The pressure required for a given band gap of WSeS (R3m)

The band gap of WSeS (R3m) depends on the pressure. The setting at which it reaches 0.816 eV, within 0.010 eV, is located here by calculations with vdW-DF-cx in Quantum ESPRESSO 7.5. Calculations can be performed only at the following settings: 0, 1, 2 and 3 GPa.

A first calculation at 0 GPa yields 0.896 eV. The next run uses 2 GPa and gives 0.756 eV. It was chosen because the first run, at a setting at one end of the range, had given a value that was too high, which left only settings on one side.

On a linear estimate from the preceding two runs, the target should be met near 1.1 GPa. The next run is at 1 GPa, the nearest setting available, and gives 0.817 eV. This value lies within the tolerance, so no further runs are needed.